The question is at which biaxial strain in the (010) plane the band gap of LuScTaNbO8 (P2) reaches 3.58 eV, within 0.02 eV. Calculations with PBEsol in GPAW provide the answer. Only the settings 0, +1.5, +3 and +4.5 % can be examined, as the runs are restricted to these values.

A first run at 0 % produces 3.68 eV.

With the first run placed at one end of the range of settings and its result too high, the remaining candidates all lay on one side, and the following run, at +1.5 %, gave 3.58 eV. This is close enough to the target of 3.58 eV, and the search ended after two runs.